Selecting from crystals of space group P3m1 by maximum zone-centre phonon frequency without LO shift

This record asks which of 12 crystals of space group P3m1 has a maximum zone-centre phonon frequency without LO shift of 206 cm⁻¹, to within 20 cm⁻¹. The maximum zone-centre phonon frequency without LO shift is calculated for one candidate at a time with PBEsol in VASP.

For each candidate, the mean nearest-neighbour distance is already known from earlier calculations and is given here.

```
candidate   mean nearest-neighbour distance (Å)
AgPdSnSb                                  2.735
ZnGeN2                                    1.873
Al3NiCuRu                                 2.509
AlGa2Sb2As                                2.556
GaAl3N4                                   1.902
TaV2CN2                                   2.093
In6Sb2AsP3                                2.607
BaSiBH                                    1.792
In4SbAs3                                  2.661
Al2NiCu                                   2.459
Zn2BeTeSe2                                2.363
Zn2CdHgS4                                 2.376
```

Earlier work on crystals of space group P3m1 suggests that their mean nearest-neighbour distances and maximum zone-centre phonon frequencies without LO shift mostly move in opposite directions, a larger mean nearest-neighbour distance going with a lower maximum zone-centre phonon frequency without LO shift. That guided the selection here.

GaAl3N4 is calculated first and gives 806 cm⁻¹.

Too high. Moving to a larger mean nearest-neighbour distance, the search takes Zn2CdHgS4, at 2.376 Å, which returns 333 cm⁻¹.

Taking the last two results as points on a straight line places the target at a mean nearest-neighbour distance near 2.503 Å. With 2.509 Å, Al3NiCuRu is the nearest remaining candidate. It gives 349 cm⁻¹.

Against expectation, Al3NiCuRu took the result away from the target. Clearly more than mean nearest-neighbour distance is involved. The search proceeds with the remaining candidates. With the result too high, the next choice is In6Sb2AsP3, which has a larger mean nearest-neighbour distance (2.607 Å). The calculation gives 310 cm⁻¹.

The value is above the target, so In4SbAs3 is chosen for its larger mean nearest-neighbour distance of 2.661 Å. Its result is 213 cm⁻¹.

The result lies within the tolerance, which makes this the crystal being looked for.